This section looks for the thickness of a film with (11-20) faces that brings the band gap of Cd2Hg2Te3Se (R3m) to 0.91 eV within 0.05 eV. Each run is an r2SCAN calculation in VASP 6.6.1. The available settings are 4.6, 6.9, 9.3 and 11.6 Å. Nothing in between can be computed.

We start at 6.9 Å and get 1.25 eV. We are above the target and do not yet know which way to go, so we also run at 4.6 Å. That gives 1.81 eV.

The result moved the wrong way, so we turn around and run at 9.3 Å. This gives 1.24 eV. The direction was right but the step was too small. Going on to 11.6 Å, we get 0.90 eV. This is within the tolerance of the target, so the search stops here.